# Tuning the mean nearest-neighbour distance of CoNiO2 (R-3m) through the biaxial strain in the (0001) plane

The question was what biaxial strain in the (0001) plane brings the mean nearest-neighbour distance of CoNiO2 (R-3m) to 2.0593 Å, give or take 0.0010 Å. I searched for the answer with PBEsol in SIESTA 5.4.2. Of all the settings, only -3.6, -2.4, -1.2 and 0 % are open to me for runs.

At -2.4 %, the first result was 2.0520 Å. The value so far was too low. Since stretching a crystal usually moves its atoms apart, I knew which side to go to, and the next run at 0 % gave 2.0627 Å. From a linear estimate based on the last two results, the target should lie near -0.8 %. I ran the closest available setting, -1.2 %, and got 2.0568 Å. I ended without a setting that works. -1.2 % and 0 % are adjacent settings whose results bracket 2.0593 Å, yet both miss the tolerance. -1.2 % comes closest at 2.0568 Å, and interpolating linearly puts the target near -0.7 %.